Adjustment of pressure to meet a lattice parameter a specification for HfWO5 (Pmn2_1)

Target: a lattice parameter a of 3.8422 Å for HfWO5 (Pmn2_1), within 0.0030 Å. The setting varied is pressure, and the lattice parameter a is calculated with PBE using VASP. Runs are available only at 0, 2.5, 5 and 10 GPa.

First, at 5 GPa: 3.8267 Å. The value so far is too low. Since pressure usually shortens the lattice parameters, the next run moves to 0 GPa, which gives 3.8608 Å. From the last two points, a linear estimate places the target at about 2.7 GPa. The run at 2.5 GPa, the closest setting, returns 3.8431 Å. That is within tolerance of the target, so the search stops here.